We look for the strain along [110] under uniaxial stress that gives ZnS (zinc blende) a minimum direct gap of 2.12 eV, to within 0.01 eV. Each run is a WC calculation in SIESTA. Each run must use one of the listed settings. These are 0, +1, +2 and +3 %.

First try: 0 %. This gives 2.27 eV. Because the first run sat at the end of the range and came out too high, only one side can be searched. +1 % is tried next. It yields 2.22 eV. Draw a straight line through the last two results. It hits the target at about +3.0 %. We run the nearest setting, +3 %, and get 2.12 eV. Close enough. The target of 2.12 eV is reached, and the search ends after three runs.